The mean nearest-neighbour distance of W3O8 (Cmmm) should come to 1.9361 Å, within 0.0010 Å. I search over the biaxial strain in the (001) plane, with PBE in VASP. My choice is limited to -1.5, -0.75, 0, +0.75 and +1.5 %.

Starting point −0.75 %. Result: 1.9188 Å. Current result: too low. Because stretching a crystal usually moves its atoms apart, the next setting is +0.75 %. It gives 1.9309 Å. From a straight line through the last two runs: about +1.39 %. Next run at +1.5 %, the closest I can use. Result: 1.9354 Å. That meets the target of 1.9361 Å, and I end the search.